## Finding the biaxial strain in the (0001) plane at which ZrHfN2 (P-6m2) reaches a wanted density

This search targets a density of 10.52 g/cm³ (within 0.02 g/cm³) for ZrHfN2 (P-6m2), varying the biaxial strain in the (0001) plane. All runs use PBEsol in GPAW 26.7.0. Runs can be performed at 0, +0.8, +1.6 and +2.4 %, but not at any intermediate setting.

Starting at 0 %, we obtain 10.67 g/cm³. Given that stretching a crystal usually lowers its density, we step from a result that is too high to +1.6 %. There we find 10.40 g/cm³. Drawing a straight line through the latest two points puts the target near +0.89 %. At +0.8 %, the closest setting, the result is 10.53 g/cm³. This matches the target of 10.52 g/cm³ within the tolerance, so the search ends.

The runs are gathered in the table that follows, in the order they were performed.

| strain (%) | density (g/cm³) |
|---|---|
| 0 | 10.67 |
| 1.6 | 10.40 |
| 0.8 | 10.53 |